We search 16 crystals that contain titanium for a formation energy of -1.385 eV/atom within 0.100 eV/atom, running r2SCAN in VASP on one candidate after another. Earlier calculations supply the mean nearest-neighbour distance for every candidate. The table collects these values.

| candidate | structure | mean nearest-neighbour distance (Å) |
|---|---|---|
| TiFe2Sn | Heusler | 2.60 |
| TiVO4 | Pmc2_1 | 1.79 |
| HfTi2SnO8 | Imm2 | 1.97 |
| TiPt3Si4 | Pm | 2.45 |
| KLaZrTiO6 | I-4 | 2.11 |
| TiGa2 | I4/mmm | 2.76 |
| Ba3ZrTi2O9 | Cmmm | 2.16 |
| Ti2W5 | Fmmm | 2.74 |
| Ti2FeNiO6 | R3 | 1.92 |
| Ti5S4 | I4/m | 2.48 |
| Ti2SiPbO6 | P4mm | 1.91 |
| TiWO5 | Pmn2_1 | 1.81 |
| Sr2TiTaO6 | P4/mmm | 2.13 |
| TiSiO4 | P2 | 1.68 |
| TiGe | P6_3/mmc | 2.52 |
| Ti3Cu2P6TeO24 | R3 | 1.62 |

For crystals that contain titanium, earlier results link a larger mean nearest-neighbour distance to a higher formation energy in most cases, and the search follows this trend.

The first calculation, for Ti2SiPbO6, returns a formation energy of -2.486 eV/atom. That is too low, so the next candidate has a larger mean nearest-neighbour distance: Sr2TiTaO6, at 2.13 Å. It gives -3.368 eV/atom. The result for Sr2TiTaO6 moves away from the target, against the rule of thumb, so mean nearest-neighbour distance is not the only factor. The search continues. To raise the value, we pick a crystal with a larger mean nearest-neighbour distance, Ti2W5 at 2.74 Å. It gives -0.015 eV/atom. A linear estimate places the target at about 2.49 Å in mean nearest-neighbour distance, so we run Ti5S4, whose mean nearest-neighbour distance of 2.48 Å is nearest. The result is -1.426 eV/atom. This crystal meets the target of -1.385 eV/atom, so the search ends after four runs.